**Searching crystals that contain germanium for a chosen minimum direct gap**

We have 14 crystals that contain germanium. We want one whose minimum direct gap is 7.6 eV, give or take 0.3 eV. Candidates are calculated one by one with HISS in the unnamed code.

We start from known values. Earlier calculations give the mean nearest-neighbour distance listed here for each candidate.

| candidate | structure | mean nearest-neighbour distance (Å) |
|---|---|---|
| GePbP2 | I-42d | 2.466 |
| HfMnIrGe | F-43m | 2.663 |
| HfGeO4 | I4_1/a | 1.817 |
| Hf2SiGeO8 | I-4m2 | 1.744 |
| Ru2SiGe | P2_1 | 2.386 |
| Zr2SiGeO8 | I-4m2 | 1.746 |
| ZnCu2GeSe4 | I-42m | 2.395 |
| MgBeGe2As4 | I-4 | 2.360 |
| CdGeP2 | I-42d | 2.379 |
| Ca6SiGeO2 | P4/mmm | 2.544 |
| Ba2GeO4 | I4/mmm | 2.134 |
| MgGeSb2 | I-42d | 2.677 |
| TiMnIrGe | F-43m | 2.573 |
| IrGeP | Pmn2_1 | 2.335 |

Earlier results for crystals that contain germanium show a pattern. Those with a larger mean nearest-neighbour distance mostly have a smaller minimum direct gap. This guides our choice.

Our first choice is TiMnIrGe. The calculation gives 2.7 eV.

The result is below the target. We move to Ba2GeO4, with a smaller mean nearest-neighbour distance of 2.134 Å. Its result is 5.7 eV.

A straight line through the last two results puts the target at a mean nearest-neighbour distance of about 1.856 Å. Of the candidates left, HfGeO4 comes nearest, at 1.817 Å, and it gave 7.5 eV.

This is the crystal we were looking for.